The aim of this part of the work was to locate the pressure for which the band gap of H5C5N3O (P-1) equals 1.61 eV within a tolerance of 0.03 eV. The calculations were carried out with rVV10 in the unnamed plane-wave code. Since runs are possible only at 0, 2, 4, 6 and 8 GPa, the answer is restricted to these values.

An initial calculation at 4 GPa yields 1.83 eV. The result lies above the target. Because one run alone does not indicate the direction of change, we carried out a second calculation at 0 GPa, which yields 2.14 eV. The straight line defined by the last two results crosses the target at approximately 6.8 GPa, so the next run was made at 6 GPa, the nearest available setting. It yields 1.72 eV. From a linear estimate through the previous two runs, the target should lie at about 7.6 GPa. The closest setting that can be used is 8 GPa, and it gives 1.63 eV. The result is thus within the tolerance, and the search concluded after four runs in total.